To find the biaxial strain in the (0001) plane giving AlInP2 (P3m1) a mean nearest-neighbour distance of 2.4376 Å (tolerance 0.0010 Å), a series of MACE-MPA-0 calculations was run in MACE 0.3.16. Calculations are available only at the following settings: -1.6, -0.8, 0, +0.8 and +1.6 %.

Run 1 at -1.6 % gives 2.4169 Å. The last value is too low. Because stretching a crystal usually moves its atoms apart, the search moves to 0 %. The result there is 2.4304 Å. The linear estimate is +0.85 %. The next run is therefore at +0.8 %, and it gives 2.4373 Å. This meets the target of 2.4376 Å within the tolerance, and the search stops here.

All runs are summarised below in the order of execution.

| strain (%) | mean nearest-neighbour distance (Å) |
|---|---|
| -1.6 | 2.4169 |
| 0 | 2.4304 |
| 0.8 | 2.4373 |